At which biaxial strain in the (001) plane does the density of Co2P (antifluorite) come to 7.380 g/cm³, within 0.010 g/cm³? Calculations with LDA in SIESTA answer this. Only the settings 0, +0.75, +1.5 and +2.25 % can be run.

Starting at 0 %, the calculation gives 7.629 g/cm³. Value so far: too high. Known behaviour: stretching a crystal usually lowers its density. Next setting: +1.5 %, result 7.465 g/cm³. Drawing a straight line through the last two points puts the target near +2.28 %. The run at +2.25 %, the closest available setting, gives 7.386 g/cm³. The result meets the target of 7.380 g/cm³ within tolerance. The search ends after three runs.

The table below lists every run described above, in order of execution.

```
strain (%)	density (g/cm³)
0	7.629
1.5	7.465
2.25	7.386
```